At which pressure does the density of Zr2SiC (Pmmn) reach 5.80 g/cm³, within 0.01 g/cm³? Calculations with PET-OMat-S in UPET answer this. The choice of setting is restricted to 0, 1.5, 3 and 4.5 GPa.

A first run at 4.5 GPa yields 5.87 g/cm³. Because pressure raises the density, a value that is too high calls for a move to 1.5 GPa. That setting gives 5.75 g/cm³. By a straight line through the last two results, the target lies at about 2.7 GPa. Run at the nearest setting, 3 GPa: 5.81 g/cm³. This meets the target within the tolerance, and no further runs are needed.